For TaNbV2O10 (Pm), the aim is to find the biaxial strain in the (100) plane at which the mean nearest-neighbour distance comes to 1.7657 Å, within 0.0020 Å, using PET-OMAD-S calculations in UPET. Only the settings -2.4, -1.2, 0, +1.2 and +2.4 % were available for the runs.

With 0 % as the first setting, the result is 1.7767 Å. It is known that stretching a crystal usually moves its atoms apart. With the present value too high, the next run therefore uses -2.4 %, which yields 1.7566 Å. From a straight line through the last two points, about -1.3 % should reach the target. Running at the nearest setting, -1.2 %, gives 1.7663 Å. This is within the tolerance, so the search ends here.